## Search over pressure for a wanted volume per atom in SrCaHf2O6 (P4/mmm)

For SrCaHf2O6 (P4/mmm), find the pressure that gives a volume per atom of 13.599 Å³, within 0.030 Å³. Method PET-MAD-S 1.6, program UPET 0.3.1. Settings other than 0, 2, 4, 6 and 8 GPa cannot be run.

Beginning at 8 GPa: 13.186 Å³. So far the value is too low. It is known that pressure lowers the volume per atom, so the next run uses 6 GPa and gives 13.318 Å³. By a linear estimate the target lies at about 1.7 GPa. Next run at 2 GPa, the nearest setting: 13.598 Å³. This lies within tolerance. No further runs are needed.